Suppose we need Sr2TiSnO6 (Fm-3m) with a band gap of 3.183 eV, within 0.007 eV. Which pressure achieves this? Calculations with PBEsol in FLEUR will tell. These values were computed on structures relaxed beforehand with PBE. Calculations are available only at the following settings: 0, 1.5, 3, 4.5 and 6 GPa.

Starting at 0 GPa, the calculation yields 3.040 eV. Our first choice was an extreme setting, and it produced a value that is too low. Only one side of the range is left to search. Running 1.5 GPa gives 3.077 eV.

A straight line through the last two runs reaches the target at about 5.8 GPa. The nearest available setting is 6 GPa, which gives 3.180 eV. We have reached the target of 3.183 eV within the tolerance, so we stop.